### Matching a required band gap within a set of crystals of space group P2_1/c that contain sulfur

The task is to pick out, from 8 crystals of space group P2_1/c that contain sulfur, a crystal whose band gap is 0.83 eV within 0.08 eV. Candidates are run one after another with PBE in Quantum ESPRESSO 7.5.

The candidates and their mean nearest-neighbour distances, known from earlier runs:

| candidate | mean nearest-neighbour distance (Å) |
|---|---|
| CuAgS2 | 2.3142 |
| TaRuS4 | 2.3856 |
| SrBeS4 | 2.2843 |
| BaBeS4 | 2.3271 |
| Li2SO4 | 1.6245 |
| MgBeS4 | 2.2127 |
| CaBeS4 | 2.2699 |
| LaAgTeS | 2.6943 |

Guide for the search: among crystals of space group P2_1/c that contain sulfur, the mean nearest-neighbour distance and the band gap have mostly moved in opposite directions in earlier results, a larger mean nearest-neighbour distance going with a smaller band gap.

First candidate: LaAgTeS, band gap 0.71 eV.

The value is too low, so the next pick has a smaller mean nearest-neighbour distance. TaRuS4, with 2.3856 Å, gives 0.00 eV.

This went the wrong way. TaRuS4 does not follow the rule, so there is more to it than the mean nearest-neighbour distance. Search continues. Since the last result is too low, tried CaBeS4 (a smaller mean nearest-neighbour distance, 2.2699 Å) and got 1.89 eV.

The last two results, joined by a straight line, meet the target at a mean nearest-neighbour distance of about 2.3348 Å. Of the remaining crystals, BaBeS4 (2.3271 Å) is closest. It gives 0.81 eV.

This crystal meets the target of 0.83 eV. Search ended after four runs.